The task was to find which of 12 crystals that contain aluminium had a maximum zone-centre phonon frequency without LO shift of 379.07 cm⁻¹, within 9.00 cm⁻¹. The maximum zone-centre phonon frequency without LO shift was calculated with GFN1-xTB in tblite for one candidate at a time. The table below gives the mean atomic mass of every candidate, which was known before the search.

\begin{tabular}{lr}
\hline
candidate & mean atomic mass (u) \\
\hline
Al2In2SbAs3 (R3m) & 78.77 \\
AlAs (wurtzite) & 50.95 \\
Al2Ga2SbP3 (Pm) & 51.01 \\
Al5AsP3N (Cm) & 31.68 \\
AlGa4SbAs4 (I-4m2) & 72.73 \\
Al2Ga4As3P3 (Pm) & 54.21 \\
AlB3P2N2 (R3m) & 18.67 \\
AlInP2 (P3m1) & 50.94 \\
Al5As4P (Cm) & 46.56 \\
AlRh7 (Fm-3m) & 93.42 \\
Al6SbAsP4 (Pm) & 40.21 \\
AlIn3As3N (P3m1) & 76.28 \\
\hline
\end{tabular}

Among crystals that contain aluminium, a higher mean atomic mass had mostly come with a lower maximum zone-centre phonon frequency without LO shift in earlier results, so this trend was followed when picking candidates. The search began with AlGa4SbAs4. Its maximum zone-centre phonon frequency without LO shift came out as 325.72 cm⁻¹. To bring the value up, a candidate with a lower mean atomic mass was needed. The choice was Al2Ga4As3P3, at 54.21 u, and its result was 379.98 cm⁻¹. This matched the target of 379.07 cm⁻¹, and the search was stopped.